Reaching a target minimum direct gap in WMoO6 (Pm) through the biaxial strain in the (001) plane

To find the biaxial strain in the (001) plane at which WMoO6 (Pm) has a minimum direct gap of 5.00 eV (within 0.05 eV), I ran PBE0@PBE calculations in GPAW 26.7.0. These runs start from structures that had already been relaxed with rVV10. The set of possible settings is fixed: -3, -1.5, 0, +1.5 and +3 %.

A first calculation at 0 % returns 4.65 eV. Too low, and one result says nothing about the direction. The next run, at +3 %, gives 5.03 eV. With this result inside the tolerance, the search is complete after two runs. Between the calculated points, 5.00 eV would be hit at about +2.76 %.